Target: lattice parameter a of ScInN2 (P3m1) equal to 3.5392 Å within 0.0040 Å, varying share of In replaced by Ti. Method PBEsol, code unnamed. Only 0, 11.11, 16.67 and 25 % can be run, and nothing in between.

I began at 25 % and got 3.6938 Å.

Result of the first run is too high, and it was taken at the outermost setting. The search therefore continues on the only side left, with 11.11 %, giving 3.5412 Å.

The target was 3.5392 Å, and this result is within the tolerance, which ends the search.